We look for the biaxial strain in the (001) plane at which the band gap of SnSiO4 (Cmmm) reaches 1.915 eV, within 0.020 eV, using PBEsol in VASP. Any run has to use one of 0, +1, +2 and +3 %.

A first run at 0 % returns 2.071 eV. Since the opening run used a limiting setting and its value was too high, only one side is left to try. Running +2 % next gives 1.767 eV. From a straight line through the two latest results, the target should lie near +1.0 %. The closest setting, +1 %, gives 1.914 eV. Since this falls within the tolerance, no further run is needed.

Each of the runs just described is listed below, in the order in which it was made.

| strain (%) | band gap (eV) |
|---|---|
| 0 | 2.071 |
| 2 | 1.767 |
| 1 | 1.914 |